# Adjustment of biaxial strain in the (100) plane to reach a prescribed volume per atom for LaYNb2O8 (P2)

Sought is the biaxial strain in the (100) plane at which LaYNb2O8 (P2) has a volume per atom of 12.94 Å³, within 0.02 Å³. Calculations with PBEsol in VASP are used. Calculations can be carried out only at -0.75, 0, +0.75 and +1.5 %.

The calculation at 0 % yields 12.75 Å³. It is known that stretching a crystal usually gives it more volume. With the current value too low, +1.5 % was therefore chosen next, and 12.99 Å³ was obtained.

Since the target falls between the values at 0 % and +1.5 %, a run at +0.75 % follows, yielding 12.87 Å³. The search ends without a match. The results for +0.75 % and +1.5 %, which are adjacent settings, bracket 12.94 Å³, yet both fall outside the tolerance. +1.5 % comes closest, at 12.99 Å³. Linear interpolation places the target at roughly +1.19 %.